Band gap of MgZn5S6 (Cm) as a function of strain along [001] under uniaxial stress, and where it meets the target

Using PBE in GPAW 26.7.0, I looked for the strain along [001] under uniaxial stress that brings the band gap of MgZn5S6 (Cm) to 2.16 eV, to within 0.01 eV. Keep in mind that we can run it at 0, +1, +2 and +3 %, and at no other setting.

The first run was at 0 %, with a result of 2.20 eV. Next comes +1 %, with a result of 2.17 eV. The reason for this choice is that the first run, at an end of the available settings, gave a value that was too high, which leaves only one side open. This result is close enough to 2.16 eV, so no further runs are needed. The search took two runs in total.